This memo describes a search for the shear strain between [11-20] and [1-100] at which SiC (P6_3mc) has a minimum direct gap of 4.278 eV, within 0.008 eV. Each run is a calculation with HSE06@PBE in GPAW. Before these calculations, the structures were relaxed with PBEsol. Calculations can be run only at the following settings: 0, +1.2, +2.4 and +3.6 %.

The search begins at +2.4 %. The result is 4.331 eV. The value is above the target. With only one run it is not yet clear which direction lowers it, so the next run is at +3.6 %, which gives 4.275 eV. That is within the accepted range of the target, so the search finishes here. Interpolation between the runs puts the exact value of 4.278 eV at about +3.54 %.